Crystals with the zinc-blende structure: selection by lattice parameter a

This report covers a search among 10 crystals with the zinc-blende structure for a lattice parameter a of 5.705 Å within 0.060 Å. Each candidate is calculated separately with PBEsol in VASP 6.6.1.

Values of mean atomic mass, available for all candidates, are given in the following table.

```
candidate,mean atomic mass (u)
AgI,117
LuTe,151
NiSi,43
AuS,115
SnSe,99
CuTe,96
BP,21
ZrS,62
ZrAs,83
BiP,120
```

The choice of candidates follows a trend seen earlier for crystals with the zinc-blende structure. Where the mean atomic mass is higher, the lattice parameter a is mostly larger as well.

The first candidate is BiP. Its lattice parameter a comes out as 6.408 Å.

This is too high, so a crystal with a lower mean atomic mass is next: ZrAs, with 83 u. It gives 5.993 Å.

Fitting a straight line to the last two results gives a mean atomic mass near 57 u. ZrS, with 62 u, is closest among those left and returns 5.686 Å.

That matches the target of 5.705 Å, so this crystal is the one sought. The search is complete after three runs.